Target electron–phonon coupling constant: a search through crystals with the rock-salt structure

Among 12 crystals with the rock-salt structure, one with an electron–phonon coupling constant of 0.618 is sought. The tolerance is 0.020. Calculations use PBEsol in the unnamed plane-wave code and cover one candidate per run.

Input data: the Fermi velocity of each candidate, from earlier calculations.

| candidate | mean Fermi velocity (×10⁵ m/s) |
|---|---|
| HfB | 6.950 |
| TiC | 5.573 |
| SnP | 14.042 |
| ZrB | 6.470 |
| SnSb | 13.604 |
| ZrC | 5.585 |
| NiH | 4.295 |
| LaS | 7.189 |
| NbC | 8.190 |
| InTe | 10.100 |
| TiN | 7.362 |
| InP | 7.479 |

Earlier results for crystals with the rock-salt structure show a trend. Those with a higher Fermi velocity mostly have a larger electron–phonon coupling constant. This guides the choice of candidates.

1. TiC is calculated first. It gives 0.194.
2. Too low. The next pick is InTe, whose Fermi velocity is higher, at 10.100 ×10⁵ m/s. It gives 0.634.

This is the crystal looked for. The search concludes.